### Finding the biaxial strain in the (0001) plane that gives SiC (P6_3mc) a chosen minimum direct gap

The task is to find the biaxial strain in the (0001) plane at which SiC (P6_3mc) has a minimum direct gap of 2.996 eV, to within 0.020 eV. The calculations use PBEsol in GPAW with local orbitals. A relaxation with PBE preceded these calculations and provided the crystal structures. Only the following settings are available for runs: 0, +1.5, +3 and +4.5 %.

We begin at 0 % and obtain 3.321 eV. The result at the extreme setting exceeds the target, which leaves settings on a single side. Of these, +3 % is the next to run, and it returns 3.138 eV. If the value changes linearly, the target lies at about +5.3 %. So we take +4.5 %, the nearest setting, and find 2.987 eV. We have reached the target of 2.996 eV within the tolerance, which ends the search.

Here is the full list of runs from this exercise, kept in the order of calculation.

```
strain (%)	minimum direct gap (eV)
0	3.321
3	3.138
4.5	2.987
```